### A crystal with the wanted band gap among crystals that contain nitrogen

The question was which of these 10 crystals that contain nitrogen has a band gap of 1.89 eV, give or take 0.10 eV. I ran the candidates one by one with LAK in VASP. The structures were relaxed first, with r2SCAN+rVV10. These calculations used them as they were.

Here are the candidates with their known mean atomic masses:

```
candidate          mean atomic mass (u)
ZnSnN2 (P-6m2)                    53.03
ZnGeN2 (P-6m2)                    41.51
Al2B4P3N3 (Amm2)                  19.35
Al2GaB3N6 (P3m1)                  20.01
BN (P-6m2)                        12.41
AlB2N3 (Fmm2)                     15.10
Al2B4As3N3 (Amm2)                 30.33
Al3B3P2N4 (P3m1)                  19.28
GaBN2 (Amm2)                      27.14
AlGa2N3 (Fmm2)                    34.74
```

Earlier results for crystals that contain nitrogen show that those with a higher mean atomic mass mostly have a smaller band gap. I used that to pick the next candidate.

I started with ZnGeN2, which gave 0.00 eV. That is too low, so I picked a crystal with a lower mean atomic mass: GaBN2, at 27.14 u. It gave 3.31 eV. Drawing a straight line through the last two points gives a mean atomic mass of roughly 33.30 u. AlGa2N3, at 34.74 u, is the nearest one left. It gave 1.91 eV. That matches 1.89 eV within the tolerance. This is the one. It took three runs.